Of 10 crystals that contain niobium, the one whose effective electron mass equals 0.423 mₑ to within 0.050 mₑ is to be identified. Calculations are done singly, with PBEsol using SIESTA. The crystal structures were relaxed beforehand with PBE. For each candidate, the band gap is available from earlier work and is summarised here.

```
candidate      structure  band gap (eV)
TaNbO5              Pmm2          1.462
Na2TaNbO6             R3          2.560
TaNbAg2O6             C2          1.493
NaLiNb2O6             R3          3.130
YNbO4               P2_1          2.776
Li2TaNbO6            R-3          2.651
TaNbO5              P2/m          2.432
LaNbO4            I4_1/a          4.039
Ta3NbO10            Pmm2          1.583
Na4Ta2NbBiO12     I4/mmm          0.776
```

Earlier results for crystals that contain niobium show that those with a larger band gap mostly have a larger effective electron mass. This trend guides the choice of candidates here. Starting with Na2TaNbO6, the result was 0.696 mₑ. The value lies above the target. The next calculation was for TaNbO5 (P2/m), which has a smaller band gap (2.432 eV), and the result was 1.322 mₑ. The result for TaNbO5 (P2/m) moved away from the target, contrary to the rule of thumb. The band gap is evidently not the sole factor. The search continues. As the value is too high, the search moved to a smaller band gap, choosing TaNbO5 (Pmm2) (1.462 eV). The calculation gave 0.555 mₑ. The result exceeds the target. The next candidate is therefore Na4Ta2NbBiO12, whose band gap is smaller at 0.776 eV. Its result was 0.400 mₑ. With a result of 0.400 mₑ, Na4Ta2NbBiO12 lies within the tolerance. In total, four runs were needed.